**Memo: which of the crystals that contain lead meets the wanted transverse speed of sound**

I am looking for a crystal among 13 crystals that contain lead whose transverse speed of sound is 2.375 km/s, give or take 0.050 km/s. Each candidate is calculated separately with r2SCAN in the unnamed plane-wave code. For each candidate I already have the mean atomic mass:

| candidate | structure | mean atomic mass (u) |
|---|---|---|
| HfTiPb2O6 | P4mm | 74 |
| ZnCdPbO4 | Pmma | 64 |
| ZrTiPb2O6 | R3m | 65 |
| GePb4C3 | P-43m | 117 |
| OsPb | P2_13 | 199 |
| ZrTiPb2O6 | P4mm | 65 |
| NbPb2 | P6_222 | 169 |
| CdPb3Te4 | Pm-3m | 156 |
| YPb3 | Cu3Au type | 178 |
| SiGePb2O8 | Cmm2 | 54 |
| SrNb2PbO6 | Fm-3m | 58 |
| PbTe | rock salt | 167 |
| NbPbO3 | cubic perovskite | 70 |

Earlier results for crystals that contain lead show that those with a higher mean atomic mass mostly have a lower transverse speed of sound. This relation guides the choice among the candidates. First run: NbPbO3, giving 2.195 km/s. That is too low, so the next candidate should have a lower mean atomic mass. I chose SiGePb2O8, whose mean atomic mass is 54 u. It gives 3.282 km/s. Since the result is above the target, I picked a crystal with a higher mean atomic mass: ZrTiPb2O6 (R3m), at 65 u. It gives 2.011 km/s. The straight line through the last two results meets the target near a mean atomic mass of 62 u, so I ran ZnCdPbO4, whose mean atomic mass of 64 u is the closest left. It gives 2.367 km/s. This crystal meets the criterion, so I stopped after four runs.